Tuning the volume per atom of CdHgS2 (P-4m2) through the biaxial strain in the (001) plane

Using GPAW at the PBE level, I search for the biaxial strain in the (001) plane that brings the volume per atom of CdHgS2 (P-4m2) to 26.22 Å³, with a tolerance of 0.02 Å³. Only the settings -2.25, -1.5, -0.75 and 0 % could be computed, so the answer has to be chosen from among them.

I start at 0 % and obtain 26.46 Å³.
At this point my result was too high. It is known that stretching a crystal usually gives it more volume, so the next setting I chose was −0.75 %, and it yielded 26.35 Å³.
The last two runs, joined by a straight line, put the target at roughly −1.64 %. At −1.5 %, the nearest available setting, I find 26.23 Å³.
This matches the target of 26.22 Å³ within the tolerance, so I stopped the search after three runs.